# Searching among crystals of two elements for a given density of states near the Fermi level

Calculations with RPBE+SOC, carried out in Elk for one candidate after another, are used to find which of 11 crystals of two elements has a density of states near the Fermi level of 0.72 states/eV per atom within 0.03 states/eV per atom. Geometries were taken from an earlier relaxation with PBEsol. Already available for all candidates is the mean atomic mass, listed in the following table.

```
candidate,structure,mean atomic mass (u)
ZrIr3,Cu3Au type,166.97
TaGe,zinc blende,126.79
RuSi2,fluorite,52.41
ZrC,rock salt,51.62
NbC,rock salt,52.46
ZrRu3,Cu3Au type,98.61
NiSi2,fluorite,38.29
HfC,rock salt,95.25
TiC,rock salt,29.94
ZrAl3,Cu3Au type,43.04
CoSi2,fluorite,38.37
```

Among crystals of two elements, a higher mean atomic mass has mostly gone together with a higher density of states near the Fermi level in earlier results, and the search makes use of this.

The search starts with ZrC. Its density of states near the Fermi level is 0.15 states/eV per atom. With the last value too low, TaGe is taken next, as its mean atomic mass (126.79 u) is higher. The calculation yields 0.82 states/eV per atom. Since the value exceeds the target, the search moves to ZrRu3, whose mean atomic mass of 98.61 u is lower. Its result is 1.07 states/eV per atom. Here the rule of thumb fails, as the value for ZrRu3 has moved away from the target. Other factors besides the mean atomic mass must play a part, and further candidates are needed. Since the value exceeds the target, the search moves to RuSi2, whose mean atomic mass of 52.41 u is lower. Its result is 0.73 states/eV per atom. This meets the target: RuSi2 gives 0.73 states/eV per atom, after four runs in total.